Exercise: search 10 crystals of space group Cmmm that contain carbon for a density of states near the Fermi level of 0.34 states/eV per atom. The tolerance is 0.01 states/eV per atom. We calculate one candidate at a time with r2SCAN+SOC in the unnamed plane-wave code. We already know the mean nearest-neighbour distance for every candidate from earlier calculations. They are collected in the following table.

```
candidate,mean nearest-neighbour distance (Å)
Hf4CN3,2.26
Zr3VC4,2.25
V4C3,2.02
W4C3,2.15
Ti4C3,2.12
Ti4CN3,2.12
Zr4CN3,2.30
Zr3NbC4,2.30
Mo4C3,2.15
Zr3TaC4,2.29
```

We can use a trend found in earlier results for crystals of space group Cmmm that contain carbon. In these crystals, the density of states near the Fermi level is mostly lower where the mean nearest-neighbour distance is larger. That guides our choice.

We start with Hf4CN3. The calculation gives 0.26 states/eV per atom.

The last result lies below the target. We pick W4C3, since its mean nearest-neighbour distance of 2.15 Å is smaller. Its result is 0.33 states/eV per atom.

The result agrees with the target 0.34 states/eV per atom within the tolerance. The search ends with this crystal after two runs.